### The biaxial strain in the (001) plane at which RbKDy2S4 (C2/m) attains a chosen volume per atom

Here the question is at which biaxial strain in the (001) plane the volume per atom of RbKDy2S4 (C2/m) comes to 26.45 Å³ (within 0.07 Å³). Calculations with SevenNet-0 in SevenNet provide the answer. Runs are available at -3, -2, -1 and 0 % and at no other settings.

A first run at 0 % returns 27.04 Å³. The value so far is too high. Since stretching a crystal usually gives it more volume, the next run moved to -2 %, which gave 26.30 Å³. Since the target falls between the values obtained at -2 % and 0 %, the next run was placed at -1 %, which yields 26.66 Å³. The target of 26.45 Å³ is bracketed by the results for -2 % and -1 %, adjacent settings, but both miss the tolerance. The best available choice is -2 %, giving 26.30 Å³. Drawing a straight line between the two results, the target would be reached at about -1.6 %.

All of the runs described above are summarised in the following table, in chronological order.

| strain (%) | volume per atom (Å³) |
|---|---|
| 0 | 27.04 |
| -2 | 26.30 |
| -1 | 26.66 |